**Which biaxial strain in the (0001) plane brings Pt5Te4Se5S (P3m1) to the wanted volume per atom**

To find the biaxial strain in the (0001) plane at which the volume per atom of Pt5Te4Se5S (P3m1) comes to 20.87 Å³ (within 0.01 Å³), I did a series of PBE+D3(BJ) calculations with VASP. Keep in mind that the calculations can only be done at -3, -2, -1 and 0 %.

The first run, at 0 %, gave 21.12 Å³. With the current value too high, and given that stretching a crystal usually gives it more volume, the sensible next step was -2 %. It produced 20.90 Å³. Right direction, not far enough. Going on to -3 % gave 20.83 Å³. Neither of the adjacent settings -3 % and -2 % gets within the tolerance, although 20.87 Å³ lies between what they give. The best of them is -2 %, with 20.90 Å³. By linear interpolation the target would be reached at about -2.4 %, which is not one of the available settings.